For Pt2Si (P-62m), I searched for the share of Si replaced by Ge that sets its formation energy to -0.5541 eV/atom, within 0.0100 eV/atom, using r2SCAN in GPAW 26.7.0. I could only run the calculations at 0, 33.3, 66.7 and 100 %, so the answer has to come from those settings.

The first calculation, at 0 %, comes out at -0.6351 eV/atom.

Because I had started at an extreme setting and fallen short, there was only one direction left to go. I moved to 33.3 % and obtained -0.5596 eV/atom.

That result lies within the tolerance, so two runs were all it took.